# Searching crystals of space group P3m1 for a target volume per atom

Among 11 crystals of space group P3m1, the question is which has a volume per atom of 25.8 Å³, within 0.7 Å³. To answer it, candidates are calculated in turn with r2SCAN in the unnamed code. The mean atomic mass of each candidate is already known and is listed in the table below.

\begin{tabular}{lr}
\hline
candidate & mean atomic mass (u) \\
\hline
HfTiAsC & 78.32 \\
AlGa3In2Sb6 & 99.70 \\
Al3Ga3AsP5 & 43.33 \\
Al2Ga4Sb3As3 & 76.91 \\
Al2InSb2As & 81.20 \\
Nb3VCN3 & 47.96 \\
ScAl2InN4 & 33.72 \\
Ga6Sb3As2P & 80.37 \\
GaIn2SbAs2 & 95.16 \\
Ta3MoN2 & 111.14 \\
Ga3AlN4 & 36.52 \\
\hline
\end{tabular}

Earlier data on crystals of space group P3m1 show a tendency that helps here. Those with a higher mean atomic mass mostly also have a larger volume per atom, and the next candidate is chosen accordingly.

1. The search starts with AlGa3In2Sb6, which gives 31.1 Å³.
2. That is too high, so the next candidate has a lower mean atomic mass: Al2InSb2As, with 81.20 u. It gives 29.0 Å³.
3. A straight line through the last two results puts the target at a mean atomic mass of about 53.01 u. Of the candidates left, Nb3VCN3 comes nearest (47.96 u), and it gives 10.5 Å³.
4. A linear estimate from the last two results places the target near a mean atomic mass of 75.45 u. The closest remaining candidate is Al2Ga4Sb3As3, at 76.91 u. It gives 25.8 Å³.

With this result the search is complete, and this is the crystal that was looked for.